Setting the pressure to hit a target lattice parameter c for TaNbC2 (P-6)

To find the pressure that gives TaNbC2 (P-6) a lattice parameter c of 5.9653 Å (within 0.0020 Å), I ran SIESTA with AM05 at several settings. We can only run it at 0, 2.5, 5, 7.5 and 10 GPa.

I began with a run at 0 GPa. It came out at 6.0022 Å. We are too high at this point. It is known that pressure usually shortens the lattice parameters. That points to 5 GPa, which gives 5.9831 Å. Drawing a straight line through the last two points gives about 9.7 GPa. The closest I could run was 10 GPa, which gave 5.9654 Å. This lies within the tolerance of the target. The search took three runs.

For reference, this is the full list of runs in the order they were done.

| pressure (GPa) | c (Å) |
|---|---|
| 0 | 6.0022 |
| 5 | 5.9831 |
| 10 | 5.9654 |